For GaN (wurtzite), we look for the share of Ga replaced by Al that gives a lattice parameter c of 5.1563 Å within 0.0100 Å. Each run is a calculation with MACE-MPA-0 in MACE 0.3.16. Only the settings 0, 12.5, 50, 75 and 100 % can be used in the calculations.

The run at 12.5 % serves as a starting point and gives 5.2291 Å. The result exceeds the target. With only one run, the direction is not yet known, so 0 % is tried next, giving 5.2504 Å. According to a straight line through the last two points, the target lies at roughly 55 %. At 50 %, the nearest available setting, the value is 5.1537 Å. This result lies within the tolerance of the target, and the search ends here.